## Status of the search among crystals of space group P4/mmm that contain fluorine for a wanted volume per atom

I have 12 crystals of space group P4/mmm that contain fluorine to choose from, and I want one with a volume per atom of 11.0 Å³ within 0.5 Å³. I compute the volume per atom for one candidate at a time, with PBE in VASP.

For every candidate I already have the mean atomic mass, given in this table.

\begin{tabular}{lr}
\hline
candidate & mean atomic mass (u) \\
\hline
Sc2AlF3 & 28.98 \\
La2SiF2 & 68.78 \\
PrAlF & 62.30 \\
Ta2F & 126.97 \\
Zr2SF & 58.38 \\
ScZrF4 & 35.36 \\
CrF & 35.50 \\
MgTiF4 & 24.69 \\
LaHfF5 & 58.91 \\
TaSe2F & 89.47 \\
TlMo4F & 101.20 \\
Lu3Hf2F & 150.15 \\
\hline
\end{tabular}

Among crystals of space group P4/mmm that contain fluorine, earlier results show that a higher mean atomic mass mostly goes with a larger volume per atom. I let this guide which candidate to try.

First I calculated Sc2AlF3, and the volume per atom is 15.6 Å³. The value is above the target. I therefore chose MgTiF4, with its lower mean atomic mass of 24.69 u, and got 10.7 Å³. This crystal is the one that matches the target of 11.0 Å³, so the search is complete.